This record addresses the following question: at which biaxial strain in the (0001) plane does the mean nearest-neighbour distance of TaSiC2 (P3m1) reach 1.9569 Å, within 0.0004 Å? The answer is determined by calculations with PET-OMAD-S in UPET. The search is restricted to the computed settings, namely -1, -0.5, 0, +0.5 and +1 %.

The first run, at +1 %, gives 1.9617 Å. As stretching a crystal usually moves its atoms apart, and the value obtained so far was too high, the search continued with 0 %. The result was 1.9572 Å. The search therefore ends, having required two runs in total.